I want to find which of 11 crystals of space group P-3m1 that contain sulfur has a minimum direct gap of 1.71 eV, within 0.10 eV. I calculate the minimum direct gap one candidate at a time with optB88-vdW in CP2K.

I list the volume per atom of each candidate here, as known from earlier calculations.

| candidate | volume per atom (Å³) |
|---|---|
| TiSn2S6 | 22.28 |
| Mo2Se3S | 20.81 |
| ZrTiS4 | 21.12 |
| W2Se3S | 20.71 |
| HfSnS4 | 22.95 |
| SnSeS | 25.44 |
| WMoS4 | 18.27 |
| WSeS | 20.02 |
| La2SO2 | 20.05 |
| K3NaS2O8 | 14.47 |
| Hf5Se8S2 | 24.99 |

Earlier results for crystals of space group P-3m1 that contain sulfur show that those with a larger volume per atom mostly have a smaller minimum direct gap. I use this to guide the choice. For W2Se3S, the first candidate, I get 1.42 eV. To bring the value up I go to a smaller volume per atom: WSeS at 20.02 Å³ gives 1.67 eV. This is the crystal I was looking for.